Which of the 12 crystals of space group Cmcm that contain silver has a formation energy within 0.02 eV/atom of -0.25 eV/atom? I calculated the candidates in turn with PET-OMat-S, using UPET 0.3.1. From earlier calculations, the volume per atom is already available for all candidates:

| candidate | volume per atom (Å³) |
|---|---|
| NiAgAu2Sn2 | 19.97 |
| Hf2Ag | 20.35 |
| TiAlAg2 | 16.92 |
| Cs2AgBi | 46.46 |
| AgCl | 21.42 |
| AgPdSi2 | 16.55 |
| CaAg | 27.38 |
| MgAg2 | 18.18 |
| Ca2Ag7 | 21.05 |
| K2AgBi | 37.29 |
| AgAu2 | 17.87 |
| CsAgCl2 | 31.54 |

The choice of the next candidate is guided by earlier results for crystals of space group Cmcm that contain silver, in which a larger volume per atom mostly coincided with a lower formation energy. The calculation for CaAg, the first candidate, gives -0.34 eV/atom. Since the result is below the target, I chose a crystal with a smaller volume per atom, namely AgCl (21.42 Å³), which gave -0.53 eV/atom. The result for AgCl moved away from the target, against the rule of thumb, so the volume per atom is evidently not all that counts. Since the result is below the target, I chose a crystal with a smaller volume per atom, namely TiAlAg2 (16.92 Å³), which gave -0.09 eV/atom. A linear estimate from the last two points places the target near a volume per atom of 18.56 Å³. The closest remaining candidate is MgAg2, at 18.18 Å³, which yielded -0.19 eV/atom. That is too high, so the next candidate should have a larger volume per atom: NiAgAu2Sn2, at 19.97 Å³. It gave -0.10 eV/atom. This result for NiAgAu2Sn2 runs against the expected trend, so the volume per atom cannot be relied on entirely. Since the result is above the target, I chose a crystal with a larger volume per atom, namely Ca2Ag7 (21.05 Å³), which gave -0.24 eV/atom. This crystal is accordingly the one that was being looked for, and no further candidates need to be examined.